**Matching a formation energy within crystals that contain germanium**

We search 11 crystals that contain germanium for a formation energy of -1.6086 eV/atom within 0.0400 eV/atom, running r2SCAN in the unnamed code for one candidate after another. The table lists the volume per atom of each candidate, taken from earlier calculations.

| candidate | volume per atom (Å³) |
|---|---|
| Zn6GeSn (Pmm2) | 17.44 |
| Ti4InGeC2 (P-6m2) | 14.16 |
| NiPd3Ir4Si5Ge3 (Pm) | 14.69 |
| TiRuGe (P-62m) | 14.93 |
| GeP2H5CI3 (Amm2) | 25.81 |
| Fe3Ge (P6_3/mmc) | 12.26 |
| Ge7C (Pmn2_1) | 19.86 |
| Si5Ge5Sn2 (P3m1) | 23.51 |
| Si2GeSn (P-6m2) | 24.13 |
| Si4GeSn3 (Cm) | 25.55 |
| ZnIn2GeO6 (P-6m2) | 11.93 |

Among crystals that contain germanium, a larger volume per atom has mostly gone with a higher formation energy in earlier results. The search uses this to pick candidates.

The search begins with Si4GeSn3, whose formation energy is 0.1127 eV/atom.

Above the target, so the search turns to a smaller volume per atom. ZnIn2GeO6, at 11.93 Å³, yields -1.6333 eV/atom.

The search therefore ends here, with this crystal as the one sought.